Which of the films with (010) faces that contain selenium has the wanted ionisation energy

Here, 11 films with (010) faces that contain selenium are candidates, and the task is to find one whose ionisation energy is 4.54 eV, within 0.06 eV. Ionisation energy is calculated for each in turn with PBEsol in VASP.

Earlier calculations give the mean nearest-neighbour distance for each candidate, as listed below.

| candidate | crystal structure | film | mean nearest-neighbour distance (Å) |
|---|---|---|---|
| Zn3Hg2SeS4(010) | Imm2 | 5.9 Å | 2.36 |
| MgZn3SeS3(010) | Cm | 9.7 Å | 2.32 |
| Mg2ZnHgSe4(010) | Cm | 6.3 Å | 2.48 |
| Zn5SeS4(010) | Cm | 7.7 Å | 2.28 |
| Pb3Se2C3O7(010) | – | 8 Å, Se at the surface | 1.60 |
| GaCuSeS(010) | Cc | 3.8 Å | 2.24 |
| MgCd2Te2Se(010) | Cm | 9.0 Å | 2.64 |
| HgPb3Te3Se(010) | Amm2 | 18.2 Å | 2.87 |
| Pb5Te3Se2(010) | C2/m | 9.5 Å | 3.04 |
| Cd5HgTe3Se3(010) | Cm | 6.7 Å | 2.65 |
| Sb2Te2Se(010) | C2/m | 6.3 Å | 2.73 |

In earlier results for films with (010) faces that contain selenium, crystals with a larger mean nearest-neighbour distance mostly show a lower ionisation energy, and the candidates are chosen accordingly.

1. Starting with MgCd2Te2Se(010), the ionisation energy comes out as 5.66 eV.
2. HgPb3Te3Se(010) follows, as its mean nearest-neighbour distance of 2.87 Å is larger and the last result was too high. The result is 4.61 eV.
3. A straight line through the last two results puts the target at a mean nearest-neighbour distance of about 2.89 Å. Of those left, Pb5Te3Se2(010) comes nearest (3.04 Å), and it gives 4.53 eV.

Here the result falls within the tolerance, identifying this crystal as the one looked for.